We ask at which pressure the density of LuHfAlO5 (Amm2) reaches 7.578 g/cm³, within 0.010 g/cm³, and answer with PBEsol calculations in VASP 6.6.1. Runs are available at 0, 2, 4 and 6 GPa and at no other setting.

The first run, at 0 GPa, gives 7.406 g/cm³. The value so far is too low. Since pressure raises the density, the search moves to 4 GPa, which gives 7.582 g/cm³. This is within the tolerance, so the search ends.